This section records a search for the biaxial strain in the (0001) plane that brings the density of SiGe4Sn3 (R3) to 5.76 g/cm³, with a tolerance of 0.01 g/cm³. All runs use r2SCAN in VASP 6.6.1. Calculations are available only at the following settings: -1, 0, +1 and +2 %.

The first run, at +1 %, gives 5.62 g/cm³. It is known that stretching a crystal usually lowers its density. With the current value too low, the next run therefore uses -1 % and returns 5.77 g/cm³. The result agrees with the target of 5.76 g/cm³ within the tolerance, so the search stops here.